## Looking for a target minimum direct gap among crystals that contain zinc

The question here is which of 15 crystals that contain zinc has a minimum direct gap of 1.94 eV, within 0.10 eV. We calculate the minimum direct gap for one candidate at a time with PBEsol in FLEUR. Before these calculations, all structures were relaxed with PBE. Here are the candidates with their known mean atomic mass:

```
candidate	structure	mean atomic mass (u)
ZnPbTeSe	P3m1	119.8
HfZnIn2O6	R-3	57.0
Mg2ZnO3	P-3m1	27.0
MgZnO2	R-3m	30.4
ZnS	wurtzite	48.7
MgZnO2	R3m	30.4
Mg3ZnO4	Cmmm	25.3
Mg2Zn2SeS3	Amm2	44.3
MgZnTe2	P-4m2	86.2
MgZn2CdO4	P3m1	41.4
Zn4CdS5	I-4m2	53.4
ZnCd2SeS2	Imm2	72.2
MgZn3O4	Pm-3m	35.6
ZnCdSnO4	Pmma	51.5
Ca4ZnO5	I4/mmm	30.6
```

For crystals that contain zinc, earlier results suggest that the mean atomic mass and the minimum direct gap tend to move in opposite directions: a higher mean atomic mass mostly means a smaller minimum direct gap. That guides which candidate to try.

Starting with Ca4ZnO5, we get 2.57 eV.

The result is above the target, so we move to a higher mean atomic mass and try ZnS, at 48.7 u. It gives 1.94 eV.

The result falls inside the tolerance, so this crystal is the one we were after.